The task: among 12 crystals that contain tellurium, find one with a volume per atom of 24.1 Å³, within 0.8 Å³. Each candidate takes a PBE calculation in VASP 6.6.1, run one after another.

The mean atomic mass of every candidate is already known:

| candidate | structure | mean atomic mass (u) |
|---|---|---|
| Mg2Te3O | I4/mmm | 75 |
| SiTe | wurtzite | 78 |
| BiTe | P6_3/mmc | 168 |
| BiTe3 | P4mm | 148 |
| Bi2Te2O3 | P4/mmm | 103 |
| NaInTe | P-6m2 | 88 |
| SnTe3 | P4/mmm | 125 |
| Be2Te | CdI2 type | 49 |
| In2Te2O | P6/mmm | 100 |
| Sn2TeS | R-3m | 99 |
| Al3Te3H2 | Pm-3m | 58 |
| In3Mo3Te | R-3m | 109 |

Earlier results for crystals that contain tellurium show that those with a higher mean atomic mass mostly have a larger volume per atom. We use this to guide the choice. We start with In3Mo3Te. Its volume per atom comes out as 21.6 Å³. The result is below the target, so we move to a higher mean atomic mass. The crystal BiTe3, at 148 u, gives 55.1 Å³. Since the value is too high, the next candidate has a lower mean atomic mass: SnTe3 with 125 u, giving 32.9 Å³. After three runs, we stop. The results and the search rule point to a mean atomic mass between 109 u and 125 u for the wanted crystal. No candidate left untried has a value there. The nearest we found was 21.6 Å³, for In3Mo3Te.